# Finding the pressure that gives ReSnTe2Se2 (Pm) a chosen volume per atom

Here the task is to find the pressure that brings the volume per atom of ReSnTe2Se2 (Pm) to 24.72 Å³, with a tolerance of 0.10 Å³. The runs are done with rev-vdW-DF2 in VASP. I can only run the calculation at 0, 1.5, 3 and 4.5 GPa, so I will restrict the search to these settings.

Starting at 0 GPa, I find 25.55 Å³.

The current result is too high. I use the fact that pressure lowers the volume per atom, so 1.5 GPa is the natural next step. It gives 24.66 Å³. This is close enough to the target of 24.72 Å³, and the search ends after two runs.